We want the pressure that brings the band gap of Al3Ga5As8 (Cm) to 1.059 eV, give or take 0.010 eV. Calculations with LDA, run in CP2K, are used to find it. Runs can only be done at 0, 2, 4 and 8 GPa. Nothing in between is available.

First run at 0 GPa: 0.812 eV.

As the opening run used the end-most setting and the result was too low, the search can only go one way from here. 2 GPa gave 0.939 eV.

Drawing a straight line through the last two points puts the target near 3.9 GPa. We run the nearest available setting, 4 GPa, and get 1.026 eV.

The last step went the right way but not far enough, so the next run is at 8 GPa, further on. It gives 1.079 eV.

Neither 4 GPa nor 8 GPa is close enough, although 1.059 eV lies between their results and no setting exists in between. The nearer of the two is 8 GPa, at 1.079 eV. A linear estimate gives roughly 6.5 GPa for the target.